## The search for a specified elastic constant C12 among crystals that contain aluminium

Among 16 crystals that contain aluminium, we seek one with an elastic constant C12 of 77 GPa (within 5 GPa). Candidates are calculated singly, with SevenNet-l3i5 in SevenNet 0.13.0, until one meets this.

Earlier calculations give the volume per atom for every candidate, as set out in the following table.

| candidate | structure | volume per atom (Å³) |
|---|---|---|
| Al3P3N8 | P-6 | 10.93 |
| LaAl2Pb2 | P-3m1 | 28.88 |
| Hf5Al2C3 | R-3m | 16.01 |
| Sc4AlN5 | I4/mmm | 11.00 |
| AlRu2W | Heusler | 14.54 |
| CaLiAlAu | F-43m | 18.99 |
| Al2GaInSe6 | R3 | 22.91 |
| Ti2Al8NiCu | P4/mmm | 17.75 |
| ScAl | CsCl type | 19.31 |
| Al2SbP | R3m | 25.24 |
| Al2Co2Pt | I4/mmm | 12.43 |
| Al4Co2RhRu | I4/mmm | 12.65 |
| Y2ScAlN4 | I4/mmm | 12.81 |
| TiTaAl5Co | P4/mmm | 15.20 |
| Al2Hg3S6 | R3 | 25.52 |
| AlGa6Sb7 | R3 | 29.55 |

Earlier results for crystals that contain aluminium show that those with a larger volume per atom mostly have a lower elastic constant C12. This guides the choice of the next candidate.

1. We start with Sc4AlN5. Its elastic constant C12 is 104 GPa.
2. The result is above the target. We therefore move to a larger volume per atom and take AlRu2W (14.54 Å³), which gives 231 GPa.
3. This goes against the rule of thumb: AlRu2W lies further from the target than before. Volume per atom is therefore not all that matters, and we carry on. Since the value exceeds the target, the next candidate should have a larger volume per atom. This is AlGa6Sb7, at 29.55 Å³, which yields 16 GPa.
4. The last two results, taken on a straight line, point to a volume per atom of about 25.29 Å³. We therefore take Al2SbP, whose volume per atom of 25.24 Å³ is nearest, and obtain 38 GPa.
5. From the last two results, a straight line suggests a volume per atom of about 17.60 Å³. The remaining candidate closest to this is Ti2Al8NiCu (17.75 Å³), giving 80 GPa.

So Ti2Al8NiCu is the crystal sought, with a value of 80 GPa against 77 GPa, found after five runs in all.